Searching crystals of two elements for a target density

We search 16 crystals of two elements for one with a density of 15.2 g/cm³, within 0.5 g/cm³, and calculate each candidate in turn with vdW-DF3-opt1 in Quantum ESPRESSO.

For each candidate we already know the mean atomic mass, as listed below.

| candidate | structure | mean atomic mass (u) |
|---|---|---|
| InNi | CsCl type | 86.76 |
| SiGe | wurtzite | 50.36 |
| WO3 | P4/ncc | 57.96 |
| TiSi2 | Fddd | 34.68 |
| InAg5 | P-62m | 109.03 |
| GaN | rock salt | 41.87 |
| SiSe2 | rutile | 62.01 |
| TaV2 | cubic Laves | 94.28 |
| NiW | Pmma | 121.27 |
| Sc2Se3 | Pnma | 65.37 |
| TiTa | P-6m2 | 114.41 |
| ZnS | P6_3mc | 48.72 |
| RuW | Pmma | 142.45 |
| BN | P6_3/mmc | 12.41 |
| BAs | wurtzite | 42.87 |
| AlAg7 | Fm-3m | 97.76 |

For crystals of two elements, earlier results link a higher mean atomic mass to a higher density in most cases, and we pick candidates accordingly. First comes BAs, with a result of 5.2 g/cm³. Since the value is too low, we try NiW, which has a higher mean atomic mass (121.27 u). It gives 15.5 g/cm³. This is the crystal we look for, and no further candidates are needed.